The task is to find the pressure at which AlGa2AsP2 (P3m1) has a density of 4.19 g/cm³, to within 0.01 g/cm³. Calculations with AM05, run in SIESTA, are used for this. The admissible settings are 0, 2, 4 and 6 GPa, and no values between them are computed.

At 0 GPa, the starting point, the result is 3.92 g/cm³. The value so far is too low. Since pressure raises the density, the next setting is 4 GPa, which gives 4.11 g/cm³. A straight line through the last two runs reaches the target at about 5.7 GPa. The nearest available setting is 6 GPa, which gives 4.19 g/cm³. The target is reached within the tolerance after three runs, and the search ends here.